A crystal with a maximum gap near the Fermi level of 1.107 eV, within 0.040 eV, was searched for among 10 point defects in crystals that contain mercury. To this end, the maximum gap near the Fermi level was computed with Quantum ESPRESSO 7.5, using PBE, for one candidate at a time.

Values of the distance to the site's neighbours are available from earlier calculations for all candidates and are collected in the following table.

```
candidate,crystal structure,defect,mean distance to neighbours (Å)
ZnCdHgS3,P3m1,"Mn-doped, +2% biaxial strain in the (0001) plane, cell of 24 atoms",2.48
Zn2HgS3,P6_3mc,"In-doped, cell of 36 atoms",2.52
Hg6Si2O7,–,"16.7% Zn, sheet",1.88
CuAgHgI4,P222,"Ga-doped, cell of 28 atoms",2.85
Hg3SeSBr2,C2,16.7% Al,2.30
ZnHg2Te3,C2,"Au-doped, cell of 24 atoms",2.67
CsHgF3,cubic perovskite,"Ca-doped, cell of 35 atoms",2.27
MgHgF4,Cmmm,"S-doped, −0.8% biaxial strain in the (100) plane, cell of 24 atoms",2.34
HgCdSe2,P-4m2,"Sb-doped, +0.5% biaxial strain in the (001) plane, cell of 32 atoms",2.81
Na2HgO2,I4/mmm,"Cd-doped, cell of 25 atoms",2.36
```

Among point defects in crystals that contain mercury, a larger distance to the site's neighbours has been found in earlier results to go mostly with a smaller maximum gap near the Fermi level, and the selection was guided accordingly.

A value of 0.328 eV was obtained for the first candidate, Mn-doped ZnCdHgS3. Since the value fell short of the target, Hg6Si2O7 with 16.7% Zn, with a smaller distance to the site's neighbours of 1.88 Å, was calculated next, yielding 2.017 eV. According to a linear estimate, the target corresponded to a distance to the site's neighbours of about 2.20 Å. The next candidate was Ca-doped CsHgF3 (2.27 Å), which gave 1.140 eV. After three runs, Ca-doped CsHgF3 was identified as meeting the target of 1.107 eV, with 1.140 eV.